## Tuning the change in volume per atom of MgGeO3 (I4/mcm) by pressure

This search looks for the pressure at which MgGeO3 (I4/mcm) has a change in volume per atom of -1.3 %, within 0.2 %. Each run uses SevenNet-l3i5 in SevenNet 0.13.0. Runs are available only at 2.5, 5, 7.5 and 10 GPa.

At 5 GPa, the first run gives -2.5 %. The result is too low. To learn the direction, a second run is made at 10 GPa. It gives -4.8 %.

A straight line through the last two results meets the target near 2.4 GPa. The run at 2.5 GPa gives -1.3 %. No further runs are needed. The tolerance is met.